## Share of N replaced by C as a means of fixing the density of states near the Fermi level of Zr7HfN8 (C2/m)

This experiment determines, with PBE in FLEUR, the share of N replaced by C at which Zr7HfN8 (C2/m) has a density of states near the Fermi level within 0.008 states/eV per atom of 0.275 states/eV per atom. Geometries were taken from a prior relaxation with r2SCAN. The protocol allows calculations at 0, 37.5, 62.5, 75 and 100 % and at no intermediate or further settings.

At 0 % the first result is 0.327 states/eV per atom.

The first run used an end setting of the range and its result was too high, so only settings on one side remain. The next is 62.5 %, which gives 0.233 states/eV per atom.

Drawing a straight line through the two latest results puts the target near 35 %, so the next run is at 37.5 %. It gives 0.270 states/eV per atom.

The result agrees with the target of 0.275 states/eV per atom to within the tolerance, so the search is complete after three runs.

The following table lists the runs in full, in the order in which they were done.

\begin{tabular}{lr}
\hline
share replaced (\%) & DOS within 0.4 eV of the Fermi level (states/eV per atom) \\
\hline
0 & 0.327 \\
62.5 & 0.233 \\
37.5 & 0.270 \\
\hline
\end{tabular}